### Locating a chosen maximum atomic spin moment among crystals of space group Pnma

Calculations with PBE+U, carried out in VASP for one candidate after another, are used to find which of 9 crystals of space group Pnma has a maximum atomic spin moment of 2.75 μB within 0.30 μB. Each candidate has a volume per atom known from earlier calculations. These values appear in the following table.

| candidate | volume per atom (Å³) |
|---|---|
| EuZrS3 | 23.55 |
| EuCdPt | 24.34 |
| LiCrGeO4 | 10.61 |
| RbNa2CrO3 | 16.20 |
| K2VO3F | 19.11 |
| Mn2BO3F | 11.45 |
| GdAlPt | 20.32 |
| CsVOF4 | 18.92 |
| CaCrO3 | 10.94 |

Among crystals of space group Pnma, a larger volume per atom has mostly gone together with a larger maximum atomic spin moment in earlier results, and the search makes use of this.

A first calculation, for EuCdPt, yields a maximum atomic spin moment of 6.73 μB.

Being too high, the value points to a smaller volume per atom. Accordingly, RbNa2CrO3 (16.20 Å³) is calculated next, giving 2.98 μB.

Here the target of 2.75 μB is met, and the crystal in question has been found after two runs.